Goal: find the pressure at which the mean nearest-neighbour distance of Li2Te (antifluorite) reaches 2.79 Å, within 0.01 Å. Calculated with RPBE in ABINIT. We can compute at 0, 0.5, 1 and 2 GPa and at no other settings.

Started at 0.5 GPa. Result: 2.84 Å. 1 GPa is next, because pressure usually brings the atoms closer together and the value so far is too high. It gives 2.82 Å.

From a straight line through the last two results: about 1.75 GPa. Nearest setting, 2 GPa, gives 2.79 Å. That is within the tolerance. We stop here.